Goal: a lattice parameter c of 2.8937 Å for NbO2 (rutile), within 0.0020 Å, by adjusting the pressure. Calculations: revPBE, SIESTA 5.4.2. The only settings available for runs are 0, 2, 4, 6 and 8 GPa.

At 6 GPa the result is 2.9036 Å. The result so far is too high. Since pressure usually shortens the lattice parameters, I moved to 8 GPa, which gives 2.8948 Å. This meets the target of 2.8937 Å within the tolerance, and I stopped after two runs.